Determination of the biaxial strain in the (010) plane at which Co2NiCu2 (Imm2) attains a target density

For Co2NiCu2 (Imm2), the biaxial strain in the (010) plane giving a density of 9.34 g/cm³, with a tolerance of 0.01 g/cm³, was searched for. The calculations were carried out at the PBEsol level using VASP 6.6.1. No runs can be carried out except at -0.5, 0, +0.5 and +1 %.

The search was started at 0 %. The result was 9.37 g/cm³. A value that is too high has been obtained up to this point. Since stretching a crystal usually lowers its density, the setting +1 % is selected next, and the result is 9.31 g/cm³. A linear estimate from the two most recent runs gives about +0.50 %. Since +0.5 % is the nearest available setting, it was used. The result was 9.34 g/cm³. This lies within the tolerance, and the search is ended.

A record of the runs, in the order in which they were made, is given below.

```
strain (%)	density (g/cm³)
0	9.37
1	9.31
0.5	9.34
```